To find the number of layers that gives LiHO (P4/nmm) an electron affinity of 0.722 eV (within 0.006 eV), we ran a series of r2SCAN+D3(BJ) calculations in the unnamed code. Keep in mind that the calculations are available at 1, 2, 3 and 4 layers and at no other settings.

We start at 4 layers. This gives 0.595 eV.

Starting from an extreme setting, the first result was too low. Settings on that side are exhausted by definition, so we move inward to 2 layers. The result there is 0.639 eV.

The last change helped but fell short. Pushing on to 1 layer yields 0.718 eV.

This is acceptably close to the target of 0.722 eV, so the search is complete.

The table below lists all runs described above, in the order in which they were made.

```
layers  electron affinity (eV)
4                        0.595
2                        0.639
1                        0.718
```